For ZrO2 (Pca2_1), the strain along [100] under uniaxial stress is sought at which the density amounts to 6.20 g/cm³, with a tolerance of 0.01 g/cm³. Calculations with LDA in VASP 6.6.1 serve to find it. The settings open to calculation are restricted to -2.4, -1.2, 0, +1.2 and +2.4 %.

A value of 6.23 g/cm³ results from the first run, at -1.2 %. Because the current result is too high and stretching a crystal usually lowers its density, the search proceeds to +1.2 %. The value found there is 6.17 g/cm³. A straight line drawn through the last two points meets the target at about 0.0 %. The next run is carried out at the nearest available setting, 0 %, with the result 6.20 g/cm³. Since this falls within the tolerance, the search is complete, three runs having been made.